# The mean nearest-neighbour distance of crystals that contain hafnium and the search for a specified value

Calculations with MACE-MPA-0, performed in MACE 0.3.16 for one candidate at a time, are used to find which of 9 crystals that contain hafnium has a mean nearest-neighbour distance of 2.4120 Å to within 0.0200 Å.

The mean atomic mass of each candidate is already known and is listed below.

| candidate | structure | mean atomic mass (u) |
|---|---|---|
| Ba3ZrHf2O9 | P-3m1 | 66.9 |
| HfNiSi2 | Pmn2_1 | 73.3 |
| Hf4Ni4SiGe3 | P-43m | 99.6 |
| HfSiO4 | P2_1/c | 45.1 |
| CaHfTiPbO6 | P-42_1m | 57.0 |
| HfSi2GeO8 | Pm | 36.3 |
| HfNbAlC | P-6m2 | 77.6 |
| BaCaZrHfO6 | I-4 | 54.3 |
| Hf3NbO8 | C2/m | 63.0 |

In earlier results for crystals that contain hafnium, the crystals with a higher mean atomic mass mostly also have a larger mean nearest-neighbour distance. The search makes use of this. The first calculation, for HfSiO4, gives 1.8339 Å. Since the result is too low, the search moves to a higher mean atomic mass. The candidate Hf4Ni4SiGe3, whose mean atomic mass is 99.6 u, gives 2.5163 Å. This is too high, so a crystal with a lower mean atomic mass is taken next. The choice is HfNbAlC, with a mean atomic mass of 77.6 u, and it gives 2.3992 Å. This result matches the target within the tolerance, so the crystal is the one being looked for. The search required three runs.